We now use Quantum ESPRESSO and PBE to find out at what strain along [110] under uniaxial stress the transverse strain of BN (zinc blende) comes to -0.23 %, allowing a tolerance of 0.03 %. You cannot pick any setting you like, though. A run can be carried out at -2.4, -1.2, +1.2 and +2.4 % only.

Our first calculation is at +1.2 %. The result is -0.13 %.

At the moment the value is too high. It helps to recall that a crystal that is stretched in one direction usually shrinks across it. Following this, we choose +2.4 %, and the result is -0.25 %.

This is within the tolerance, so the search ends here.